The Fermi velocity of TaNi2 (I4/mmm) as a function of biaxial strain in the (100) plane

At which biaxial strain in the (100) plane does TaNi2 (I4/mmm) reach a Fermi velocity of 3.909 ×10⁵ m/s, within 0.010 ×10⁵ m/s? We answer this with PBE calculations in VASP. Any run has to use one of 0, +0.75, +1.5 and +2.25 %.

At 0 %, the first result is 4.054 ×10⁵ m/s.

Since the opening run used a limiting setting and its value was too high, only one side is left to try. Running +1.5 % next gives 3.915 ×10⁵ m/s.

The target of 3.909 ×10⁵ m/s is thus met within the tolerance after two runs.